### Selecting among crystals of space group P-4m2 a crystal with a prescribed volume per atom

From 10 crystals of space group P-4m2, a crystal is to be identified whose volume per atom is 34.45 Å³, within 0.40 Å³. The volume per atom is obtained one candidate at a time from r2SCAN calculations in GPAW 26.7.0. Already known for all candidates is the mean atomic mass, listed in the table below.

```
candidate,mean atomic mass (u)
Li2CrSe2,44.76
Pt2IN,132.77
ZrTi3S8,40.94
ZrHfO4,55.62
CdZnS2,60.48
In3AuAs2Se2,106.15
Al3CuAs2S2,44.81
Al3CuAs2Te2,68.69
Al3CuAs2Se2,56.53
HgPbSe2,141.43
```

The choice is guided by earlier results for crystals of space group P-4m2: where the mean atomic mass is higher, the volume per atom is mostly larger as well. The search begins with Pt2IN. Its volume per atom is calculated to be 18.98 Å³. Since the value is too low, a candidate with a higher mean atomic mass is chosen, namely HgPbSe2 (141.43 u). The calculation gives 34.63 Å³. This lies within the tolerance, and the crystal is accordingly the one sought.